# Exercise: tuning the effective hole mass of GaInCdSe4 (I-4) through the biaxial strain in the (110) plane

We want the biaxial strain in the (110) plane at which GaInCdSe4 (I-4) has an effective hole mass of 0.317 mₑ. A deviation of up to 0.004 mₑ is acceptable. The calculations use PBE in VASP 6.6.1. The allowed settings are -4.5, -3, -1.5 and 0 %, and no others.

The first run is at -4.5 %. It gives 0.230 mₑ. A first result below the target at the outermost setting leaves only one direction open. The search therefore turns to -1.5 % and finds 0.276 mₑ. From the last two points, a straight line predicts the target at roughly +1.2 %. We choose 0 %, which is closest. The result is 0.314 mₑ. The tolerance is met. The search took three runs.